**ZnO (wurtzite): tuning the mean nearest-neighbour distance through the biaxial strain in the (0001) plane**

The question is this. At which biaxial strain in the (0001) plane does the mean nearest-neighbour distance of ZnO (wurtzite) reach 1.9991 Å, within 0.0010 Å? Calculations with PBE in CP2K 2026.2 will answer it. Only the settings -1, 0, +1 and +2 % can be computed. Values between them are not available.

The search starts at 0 %, which gives 2.0071 Å.
So far the result is too high. It is known that stretching a crystal usually moves its atoms apart. The search therefore moves to -1 %. The value there is 1.9985 Å.
This lies within the tolerance of the target, so the search ends.